## The volume per atom of MgNi3C (Pm-3m) as a function of biaxial strain in the (001) plane

The question is this. At which biaxial strain in the (001) plane does the volume per atom of MgNi3C (Pm-3m) reach 10.799 Å³, within 0.030 Å³? We answer it with calculations using PW91 in VASP. Not every setting can be computed. The runs are limited to -3.6, -2.4, -1.2 and 0 %.

At 0 %, the starting point, the value comes out as 11.157 Å³. Here the result is too high. Since stretching a crystal usually gives it more volume, we can tell where to look rather than guess. The next run uses -2.4 %, and it yields 10.811 Å³. The run at -2.4 % gives 10.811 Å³, which is close enough to 10.799 Å³. The search ends after two runs.